# Which of the crystals that contain bromine meets a set band gap

Among 9 crystals that contain bromine, one with a band gap of 2.059 eV, within 0.070 eV, was sought. Candidates were calculated one after another with LDA in GPAW 26.7.0 with local orbitals. The calculations used structures relaxed beforehand with PBE+D3(BJ). The table below gives the known mean atomic mass of every candidate.

```
candidate  structure  mean atomic mass (u)
WPBr             R3m                    98
SnBr2F2         Cmmm                    63
Y2BBr2N           Cm                    60
LiInBr4         Cmmm                    74
ZrHfBr2N2       Pmm2                    76
LiAlBr4         Cmmm                    59
AgSbBr4         P2/m                    92
WBiBr          P-6m2                   158
Sn2I3Br3          Pm                   107
```

Earlier results for crystals that contain bromine showed that those with a higher mean atomic mass mostly had a smaller band gap. This trend guided the choice of candidates.

For WPBr, the first candidate, the result was 0.000 eV. The result lay below the target. The next candidate, LiAlBr4, had a lower mean atomic mass (59 u) and gave 2.108 eV. It matched 2.059 eV within the tolerance, which identified it as the crystal looked for. The search took two runs.